Problem: find the thickness of a film with (100) faces at which the electron affinity of SrBrF (P4/nmm) reaches 2.24 eV within 0.04 eV. The electron affinity is calculated with PBEsol in GPAW 26.7.0. The set of permitted settings is restricted to 4.2, 6.3, 8.4 and 10.5 Å.

At 6.3 Å the calculation yields 1.63 eV.

The value falls short of the target, and the direction of the dependence is not yet known. A second run at 4.2 Å gives 2.24 eV.

The result lies within the tolerance, so the search ends here.